## Screening crystals of space group P3m1 for a chosen bulk modulus

The target is a bulk modulus of 43 GPa, within 2 GPa, among 12 crystals of space group P3m1. Each candidate is calculated separately with r2SCAN in the unnamed plane-wave code.

Earlier calculations give the mean nearest-neighbour distance of each candidate:

| candidate | mean nearest-neighbour distance (Å) |
|---|---|
| Ca2CdHgS4 | 2.60 |
| Ge11Pb | 2.49 |
| ZnCdHgTe3 | 2.74 |
| Zn5CdTe6 | 2.66 |
| AlGa5SbP5 | 2.39 |
| In6Sb3As2P | 2.69 |
| Ge5Sn7 | 2.64 |
| Ge11Sn | 2.48 |
| Al3As2P | 2.41 |
| Al3AsPN | 2.16 |
| ZrWN | 2.17 |
| Zn4SeS3 | 2.35 |

For crystals of space group P3m1, earlier results link a larger mean nearest-neighbour distance to lower values of bulk modulus in most cases, which guides the choice of candidate.

First comes Al3As2P, which gives 80 GPa.

This is more than the target, which points toward a larger mean nearest-neighbour distance. Ca2CdHgS4, with 2.60 Å, gives 48 GPa.

Through the last two results, a straight line meets the target near a mean nearest-neighbour distance of 2.63 Å. Ge5Sn7, with 2.64 Å, is closest of those left and gives 51 GPa.

The result for Ge5Sn7 moved away from the target, against the rule of thumb, so the mean nearest-neighbour distance is not all that counts. The search goes on. Since the value is too high, I chose In6Sb3As2P, with a mean nearest-neighbour distance of 2.69 Å, which is larger. The result is 50 GPa.

The value is too high, so ZnCdHgTe3 is tried next for its larger mean nearest-neighbour distance of 2.74 Å. It gives 43 GPa.

This is the crystal that was looked for, and the search ends.